**Finding a target shear modulus among crystals that contain titanium**

Among 14 crystals that contain titanium, we look for one whose shear modulus equals 67.0 GPa within 4.0 GPa. UPET calculates the shear modulus at the PET-OMat-S level for one candidate at a time.

We already know the volume per atom of each candidate from earlier calculations, listed here.

| candidate | structure | volume per atom (Å³) |
|---|---|---|
| Hf2Ti2C3N | R-3m | 11.238 |
| TiNb5CN5 | P4mm | 10.946 |
| HfTi2SnO8 | P2 | 13.016 |
| ZrTiCu | P4/nmm | 17.487 |
| Hf2Ti4C5 | R-3m | 12.658 |
| Ti4FeCo3 | Im-3m | 13.140 |
| TiTa2Co8Mo | P3m1 | 12.354 |
| ZrHf2TiVN5 | Imm2 | 10.908 |
| ZrTiInC | P-6m2 | 16.916 |
| Ti3Ta3Si2C4 | P3m1 | 12.563 |
| TiNi2PtSi8 | Cmmm | 14.839 |
| TiNbVN3 | P3m1 | 9.864 |
| TiCoN2 | P3m1 | 9.900 |
| TiV2W | Heusler | 14.864 |

Earlier results for crystals that contain titanium show that a larger volume per atom mostly goes with a lower shear modulus. This guides the choice of the next candidate.

1. First, TiNb5CN5 yields 103.9 GPa.
2. The result exceeds the target. We move to a larger volume per atom and take Ti4FeCo3 (13.140 Å³), which yields 65.2 GPa.

That result matches the target within the tolerance, and this crystal is the one the search looks for.